Search among films with (010) faces for a wanted density of states near the Fermi level

Question: which of 10 films with (010) faces has a density of states near the Fermi level of 0.946 states/eV per atom, within 0.020 states/eV per atom? The density of states near the Fermi level is calculated for one candidate at a time with PBEsol in CP2K 2026.2.

Known mean nearest-neighbour distance per candidate, taken from previous calculations:

| candidate | crystal structure | film | mean nearest-neighbour distance (Å) |
|---|---|---|---|
| PtGe2(010) | Pnnm | 12.4 Å | 2.50 |
| NiP(010) | Pbca | 10.3 Å | 2.21 |
| VRuO4(010) | Cmmm | 13.1 Å | 1.86 |
| TiPtSi2(010) | Pmn2_1 | 10.9 Å | 2.50 |
| CoAgAs4(010) | P2_1/c | 12.0 Å | 2.34 |
| YGe(010) | Cmcm | 5.4 Å | 2.88 |
| Ru2SiGe(010) | Pmn2_1 | 11.7 Å | 2.45 |
| LaNiC2(010) | – | 9 Å, C at the surface | 1.83 |
| PdPtSi2(010) | P2_1/m | 5.3 Å | 2.39 |
| TaW(010) | Cmme | 6.9 Å | 2.72 |

For films with (010) faces, mean nearest-neighbour distance and density of states near the Fermi level have mostly risen together in earlier results: a larger mean nearest-neighbour distance, a higher density of states near the Fermi level. Candidates are picked accordingly.

The first candidate, Ru2SiGe(010), gives 0.639 states/eV per atom. Since the value is below the target, TaW(010) follows, with its larger mean nearest-neighbour distance of 2.72 Å. It gives 0.960 states/eV per atom. The target was 0.946 states/eV per atom, and this crystal meets it. Search stopped after two runs.